Finding the pressure that gives ZnSe (zinc blende) the maximum zone-centre phonon frequency without LO shift I want

To find the pressure at which ZnSe (zinc blende) has a maximum zone-centre phonon frequency without LO shift of 218 cm⁻¹ (within 1 cm⁻¹), I ran a series of PET-OMAD-S calculations with UPET 0.3.1. We can run the calculation at 0, 1, 2 and 3 GPa and at no other setting.

Starting at 0 GPa, the calculation yields 208 cm⁻¹. The first run used the setting at the very end of the range, and its result was too low, so the search continued with the settings on the only side left, beginning with 1 GPa. It gave 213 cm⁻¹.

Drawing a straight line through the two most recent points puts the target near 2.0 GPa, so the next run is at 2 GPa, the closest setting available, and it yields 219 cm⁻¹. The result is within the tolerance, which ends the search after three runs.